A screen of crystals of space group P3m1 that contain carbon for a chosen volume per atom

The target is a volume per atom of 11.79 Å³, within 0.40 Å³, and the candidates are 10 crystals of space group P3m1 that contain carbon. Calculations with SCAN in VASP 6.6.1 are run for one candidate after another.

The search is guided by the mean atomic mass, which is known for each candidate and listed here.

```
candidate	mean atomic mass (u)
GeSn2C	80.5
TiSiC2	25.0
Si4GeC5	24.5
ZrSiC2	35.8
Ge3C	57.5
Ge2Pb5C3	121.7
NbVC	52.0
Ge2Sn5C3	77.5
Cr4MoAs4C	61.6
HfSiC2	57.6
```

Previous results for crystals of space group P3m1 that contain carbon point to a common trend, in which candidates with a higher mean atomic mass mostly have a larger volume per atom. This trend is used to pick the next candidate. Starting with Cr4MoAs4C, the calculated volume per atom is 12.84 Å³. The last result exceeds the target, so Ge3C is calculated next, with a lower mean atomic mass of 57.5 u. It gives 17.27 Å³. The calculation for Ge3C did not follow the rule of thumb and moved away from the target. This means the mean atomic mass does not account for everything, and further candidates are tried. To bring the value down, the next candidate should have a lower mean atomic mass. The choice is Si4GeC5, at 24.5 u, which gives 10.62 Å³. By a straight line through the two latest results, the target lies near a mean atomic mass of 30.3 u. So next is TiSiC2, at 25.0 u: 11.63 Å³. The search is complete after four runs, because this crystal matches the target within the tolerance.